The task is to find the pressure at which InBr (Cmcm) has a mean nearest-neighbour distance of 2.973 Å, to within 0.003 Å. Calculations with r2SCAN, performed in VASP, provide the answer. The setup permits calculations at 0, 1.5, 3 and 4.5 GPa, and no other values can be chosen.

Starting at 3 GPa, the value comes out as 2.953 Å. The value obtained so far is too low. Since pressure usually brings the atoms closer together, the next run uses 1.5 GPa, which gives 2.973 Å. Since this is within the tolerance, the search is complete.